## Finding the share of S replaced by Se that gives ZrTaW2S8 (Pmm2) the wanted formation energy

For ZrTaW2S8 (Pmm2), I searched for the share of S replaced by Se that gives a formation energy of −0.9188 eV/atom, within 0.0200 eV/atom. The runs used r2SCAN+D3(BJ) in GPAW. The runs are limited to 0, 12.5, 62.5, 75 and 100 %.

I started at 0 %. That gives −1.1712 eV/atom. My first run sat at the very end of the available settings. Its value came out too low. So the search can only move in one direction. I ran 12.5 % next. The result is −1.1226 eV/atom. Drawing a straight line through the last two points puts the target near 65 %. The nearest setting I can use is 62.5 %. It gives −0.9549 eV/atom. The linear estimate from the last two runs is about 73 %. I used 75 %, the closest setting, and got −0.9088 eV/atom. This one is within the tolerance. The search is finished.